The target is a Fermi velocity of 3.891 ×10⁵ m/s for NiRu (P4/mmm), within 0.006 ×10⁵ m/s. To find the strain along [100] under uniaxial stress that gives it, runs with LDA in SIESTA 5.4.2 were made. Calculations can only be run at -1.5, 0, +1.5 and +3 %.

With the first setting, +1.5 %, the value is 3.870 ×10⁵ m/s.

Since the value is too low and the direction is not yet known, a second run follows at 0 %, giving 3.848 ×10⁵ m/s.

From a linear estimate through the last two runs, the target lies at about +2.9 %. The closest setting, +3 %, gives 3.890 ×10⁵ m/s.

That is close enough to 3.891 ×10⁵ m/s, so the search stops after three runs.

For reference, the complete set of runs is tabulated here in chronological order.

```
strain (%)	mean Fermi velocity (×10⁵ m/s)
1.5	3.870
0	3.848
3	3.890
```